### Screening crystals of space group P-6m2 for a target maximum zone-centre phonon frequency without LO shift

Goal: a maximum zone-centre phonon frequency without LO shift of 600.95 cm⁻¹, within 20.00 cm⁻¹, among 11 crystals of space group P-6m2. Method optB88-vdW, program CP2K, one crystal per run. Mean nearest-neighbour distance for each candidate, from earlier calculations:

| candidate | mean nearest-neighbour distance (Å) |
|---|---|
| WMoS4 | 2.42 |
| Ta2CN | 2.24 |
| HfWN2 | 2.19 |
| TaNbC2 | 2.24 |
| NbSnS4 | 2.57 |
| WMoTe4 | 2.77 |
| WMoSe4 | 2.56 |
| InPbAsI2 | 3.03 |
| Al6CuIr | 2.51 |
| WSnS4 | 2.53 |
| ScPbAsI2 | 3.02 |

Guide for the search: in earlier results for crystals of space group P-6m2, maximum zone-centre phonon frequency without LO shift mostly falls as mean nearest-neighbour distance rises, a larger mean nearest-neighbour distance going with a lower maximum zone-centre phonon frequency without LO shift.

Start with Al6CuIr: 378.81 cm⁻¹. Below target, so smaller mean nearest-neighbour distance next: HfWN2, mean nearest-neighbour distance 2.19 Å, gives 601.56 cm⁻¹. This crystal fits. No further candidates checked.